This search determines the strain along a shortest lattice vector under uniaxial stress that gives HfS2 (single layer) a band gap of 1.915 eV within 0.020 eV. Each run is an HSEsol calculation in VASP. The crystal structures were relaxed with PBE before these calculations. Results can be obtained for -2, -1, 0, +1 and +2 %, and for no setting in between or beyond.

A first run at 0 % yields 2.070 eV.

The value is too high. A single run gives no direction, so a second run follows at −1 %, giving 1.970 eV.

From a straight line through the two latest points, the target lies at about −1.6 %. At −2 %, the nearest setting, the result is 1.862 eV.

Between −2 % and −1 % no further setting is available, and the target of 1.915 eV falls between their results. Neither is close enough. −2 % comes nearest with 1.862 eV. A linear estimate puts the target at roughly −1.5 %.